This section determines which strain along [111] under uniaxial stress brings the density of Fe (fcc) to 9.357 g/cm³ within 0.006 g/cm³, using PBEsol in VASP 6.6.1. Calculations are available only at 0, +0.5, +1 and +1.5 %.

A first calculation at 0 % yields 9.375 g/cm³. It is known that stretching a crystal usually lowers its density. Given a result that is too high, the search continued with +1 %, which gave 9.311 g/cm³. A straight line through the last two runs reaches the target at about +0.28 %. The nearest available setting is +0.5 %, which gives 9.344 g/cm³. No available setting meets the tolerance. The results for 0 % and +0.5 %, which are neighbours, bracket the target of 9.357 g/cm³ without reaching it. Of the two, +0.5 % comes closest at 9.344 g/cm³. Linear interpolation places the target at about +0.29 %.